Among 12 crystals of space group Pmmn, a crystal is sought whose density is 7.66 g/cm³, within 0.20 g/cm³. Each candidate is calculated in turn with PBEsol, using VASP. The following table lists the mean atomic mass of each candidate, which is already known.

```json
[
  {"candidate": "SiGeSn2O8", "mean atomic mass (u)": 38.84},
  {"candidate": "GaInN2", "mean atomic mass (u)": 53.14},
  {"candidate": "CoSi", "mean atomic mass (u)": 43.51},
  {"candidate": "HfTiC2", "mean atomic mass (u)": 62.59},
  {"candidate": "Ta2O5", "mean atomic mass (u)": 63.13},
  {"candidate": "Mg2Zn2OF6", "mean atomic mass (u)": 28.12},
  {"candidate": "CaZnS2", "mean atomic mass (u)": 42.39},
  {"candidate": "ScTaAlAs", "mean atomic mass (u)": 81.95},
  {"candidate": "NbVNi4", "mean atomic mass (u)": 63.10},
  {"candidate": "NaTa3O8", "mean atomic mass (u)": 57.82},
  {"candidate": "Ti2CN", "mean atomic mass (u)": 30.44},
  {"candidate": "Ag2SiO3", "mean atomic mass (u)": 48.64}
]
```

The choice is guided by earlier results for crystals of space group Pmmn: in these, a higher mean atomic mass mostly accompanies a higher density.

The calculation for NaTa3O8, the first candidate, gives a density of 6.72 g/cm³.

The result falls short of the target, so the search turns to a higher mean atomic mass. With Ta2O5, whose mean atomic mass is 63.13 u, the value is 7.58 g/cm³.

This lies within the tolerance of the target, and the crystal is the one looked for. The search ends after two runs.